## Adjusting the strain along [111] under uniaxial stress to set the density of GeC (zinc blende)

The task here is to find the strain along [111] under uniaxial stress at which the density of GeC (zinc blende) comes to 5.599 g/cm³, within 0.008 g/cm³. We answer it by calculation with PBE in CP2K. Calculations are available only at the following settings: 0, +1.2, +2.4 and +3.6 %.

At 0 %, the starting point, the result is 5.710 g/cm³. The value so far is too high. Since stretching a crystal usually lowers its density, the next setting lies on the side that corrects this, and it is +2.4 %. It gives 5.600 g/cm³. The target of 5.599 g/cm³ is thus met within the tolerance, and the search ends.